This section finds, by r2SCAN calculations in VASP, the strain along [1-100] under uniaxial stress at which the volume per atom of Cu3Ag3Sn2 (P-6m2) comes within 0.010 Å³ of 16.587 Å³. Calculations are available only at -2.4, -1.2, 0, +1.2 and +2.4 %.

The first run, at −2.4 %, gives 16.487 Å³.
It is known that stretching a crystal usually gives it more volume. As the value so far is too low, the search continued with 0 %. The result was 16.590 Å³.
The deviation from the target 16.587 Å³ is within the tolerance, so the search stops here.
An interpolated estimate of the setting for exactly 16.587 Å³ is −0.07 %.